**A wanted change in volume per atom for LiV4BiO12 (P-1): finding the right pressure**

For LiV4BiO12 (P-1), a change in volume per atom of -2.8 % is wanted, with a tolerance of 0.3 %. The pressure is changed from run to run, and the change in volume per atom is calculated each time with r2SCAN in VASP 6.6.1. The choice of settings is limited, since a run can be set up only at 2.5, 5, 7.5 and 10 GPa.

A value of -5.1 % is found in the first run, which is made at 5 GPa.

This value is too low. From a single run it cannot be told in which direction to go, so a second run is made at 2.5 GPa. It gives -2.8 %. The target is therefore met within the tolerance, and the search ends here after two runs.